The task is to find the biaxial strain in the (001) plane at which the volume per atom of PdPt3Si2Ge2 (Pm) reaches 16.064 Å³, within 0.040 Å³. We answer this with PBE calculations in GPAW. Calculations are limited to this set: -2.4, -1.2, 0, +1.2 and +2.4 %.

The first setting is −2.4 %, which gives 15.726 Å³.

A value that is too low has to be corrected, and because stretching a crystal usually gives it more volume, the correction means going to 0 %. That run gives 16.076 Å³.

This is within the tolerance of the target, so the search stops here.

Between the runs, an interpolation puts exactly 16.064 Å³ at roughly −0.08 %.